# The formation energy of crystals that contain calcium and a search for a target value

I have 15 crystals that contain calcium to choose from and want one with a formation energy of -2.8956 eV/atom, within 0.1000 eV/atom. The formation energy is calculated with PBEsol in GPAW, candidate by candidate.

The following table lists the volume per atom for every candidate, as known from earlier calculations.

```
candidate       structure  volume per atom (Å³)
SrCaSn2O6          P4/mmm                  13.1
CaTa2SnO7            Imma                  13.2
NaCaHfNbO6          F-43m                  12.9
Rb2CaHfSe4           C2/m                  28.4
Ca2ZnF6              Immm                  12.3
CaMgGe       half-Heusler                  25.3
Ca6Sb3Br2Cl          P31m                  34.3
CaAl2              I4/mmm                  21.7
SrCaZr2O6          P4/mmm                  13.9
BaCaMg4P4            P2/m                  23.0
CaCuO2             P4/mmm                  11.6
Ca2Sn        antifluorite                  34.8
CaAuP        half-Heusler                  21.6
CaY2CrO6              R-3                  12.4
CaMgPb2P4             I-4                  28.2
```

I choose the next candidate using a trend from earlier results: in crystals that contain calcium, a larger volume per atom mostly comes with a higher formation energy.

For Ca2ZnF6, the first crystal I calculate, the result is -3.3211 eV/atom.

Since the value is too low, I choose a crystal with a larger volume per atom, namely CaTa2SnO7 at 13.2 Å³. Its result is -2.6699 eV/atom.

Too high, so the next candidate should have a smaller volume per atom. I pick CaY2CrO6, with 12.4 Å³, which gives -2.9470 eV/atom.

I have found a match: CaY2CrO6 gives -2.9470 eV/atom, which meets the target. This took three runs.